Our task is to find, among 11 lead-doped crystals, a crystal whose change in volume per atom is 3.183 %, within 0.100 %. We use SevenNet-0 in SevenNet 0.13.0 and calculate one candidate after another.

The table below lists the distance to the site's neighbours for each candidate, taken from earlier calculations.

```json
[
  {"candidate": "NbGaO4", "crystal structure": "C2/m", "defect": "Pb-doped, cell of 36 atoms", "mean distance to neighbours (Å)": 2.2346},
  {"candidate": "GeSn4Te5", "crystal structure": "I4", "defect": "Pb-doped, cell of 40 atoms", "mean distance to neighbours (Å)": 3.2222},
  {"candidate": "LiH", "crystal structure": "rock salt", "defect": "Pb-doped, cell of 54 atoms", "mean distance to neighbours (Å)": 2.2567},
  {"candidate": "LaYAl2O6", "crystal structure": "Imm2", "defect": "Pb-doped, cell of 40 atoms", "mean distance to neighbours (Å)": 2.1737},
  {"candidate": "Al3Ga2AsP4", "crystal structure": "R3m", "defect": "Pb-doped, cell of 30 atoms", "mean distance to neighbours (Å)": 2.6790},
  {"candidate": "Al2O3", "crystal structure": "C2/m", "defect": "Pb-doped, cell of 30 atoms", "mean distance to neighbours (Å)": 2.2409},
  {"candidate": "AlGa5N6", "crystal structure": "P3m1", "defect": "Pb-doped, cell of 48 atoms", "mean distance to neighbours (Å)": 2.1881},
  {"candidate": "ScB3O6", "crystal structure": "C2", "defect": "Pb-doped, cell of 40 atoms", "mean distance to neighbours (Å)": 2.4076},
  {"candidate": "CrCuS2", "crystal structure": "R3m", "defect": "Pb-doped, cell of 28 atoms", "mean distance to neighbours (Å)": 2.8035},
  {"candidate": "MgPt5P", "crystal structure": "P4/mmm", "defect": "Pb-doped, cell of 28 atoms", "mean distance to neighbours (Å)": 2.9072},
  {"candidate": "MoSiGe", "crystal structure": "I4mm", "defect": "Pb-doped, cell of 27 atoms", "mean distance to neighbours (Å)": 2.7594}
]
```

Earlier results for lead-doped crystals show that those with a larger distance to the site's neighbours mostly have a smaller change in volume per atom. We use this to guide our choice. For Pb-doped ScB3O6, the first one we try, the change in volume per atom is 4.582 %. That is too high, so next we try a crystal with a larger distance to the site's neighbours: Pb-doped MoSiGe, whose distance to the site's neighbours is 2.7594 Å. It gives 2.083 %. Following a straight line through the two latest results, we want a distance to the site's neighbours near 2.6045 Å. Pb-doped Al3Ga2AsP4, with 2.6790 Å, is the closest one left. It gives 3.152 %. This crystal matches the target of 3.183 %, so we are done after three runs.